# Pressure and the band gap of YOF (R-3m)

Calculations with PBEsol in GPAW show at which pressure the band gap of YOF (R-3m) comes to 4.980 eV, within 0.004 eV. Only the settings 0, 2.5, 5 and 10 GPa are available for runs.

First, a run at 10 GPa. It gives 5.067 eV. The search started from an extreme setting. That run gave a value that was too high. All remaining settings therefore lie on one side. The next choice was 5 GPa, which gave 5.027 eV. By a linear estimate from the last two runs, the target lies near -0.9 GPa. The closest setting is 0 GPa. Its result is 4.978 eV. This meets the target of 4.980 eV within the tolerance. The search ends after three runs.